Target volume per atom search in crystals of space group Pm that contain nitrogen

Sought here is a crystal among 10 crystals of space group Pm that contain nitrogen with a volume per atom of 15.077 Å³, within 0.200 Å³. Values come from LAK in VASP, one candidate at a time. For guidance, the known mean atomic mass of each candidate appears in the following table.

| candidate | mean atomic mass (u) |
|---|---|
| ZnIn2SnN4 | 59 |
| ZnGa2SnN4 | 47 |
| Ga2InBN4 | 40 |
| NbVCN | 42 |
| ScGa2BN4 | 31 |
| Al2GaInN4 | 37 |
| ScZnAlSnN4 | 39 |
| AlIn3N4 | 53 |
| GaIn2BN4 | 46 |
| AlGa2BN4 | 29 |

For crystals of space group Pm that contain nitrogen, a higher mean atomic mass has mostly gone with a larger volume per atom in earlier results. The choice is guided by that.

A first calculation, for ZnGa2SnN4, returns 12.871 Å³. Below target, so the search moves to a higher mean atomic mass: ZnIn2SnN4 at 59 u gives 15.146 Å³. That matches the target of 15.077 Å³, so this is the crystal the search was looking for. Total: two runs.